Which of 11 crystals of space group P6_3mc has a density of 3.731 g/cm³, within 0.200 g/cm³? We calculate the density for one candidate at a time, with optB88-vdW in CP2K.

For each candidate, the table shows its known mean atomic mass.

| candidate | mean atomic mass (u) |
|---|---|
| Si2GeC | 35 |
| SnC | 65 |
| NbAlC2 | 36 |
| WTeS | 114 |
| MoN | 55 |
| VAlC2 | 25 |
| ZrTeSe | 99 |
| CdS | 72 |
| ReTeS | 115 |
| TaAlC2 | 58 |
| TiNbAlC | 45 |

Among crystals of space group P6_3mc, a higher mean atomic mass mostly goes with a higher density, according to earlier results. The search uses this to pick the next candidate.

1. CdS comes first. It gives 4.534 g/cm³.
2. That is too high. So the next crystal should have a lower mean atomic mass. We pick MoN, with 55 u. It gives 8.954 g/cm³.
3. Against expectation, MoN moved the value away from the target. The mean atomic mass is only part of the story. We keep looking. To bring the value down, we need a lower mean atomic mass. VAlC2 has 25 u and gives 3.580 g/cm³.

The result is within the tolerance of the target value. This crystal is the answer.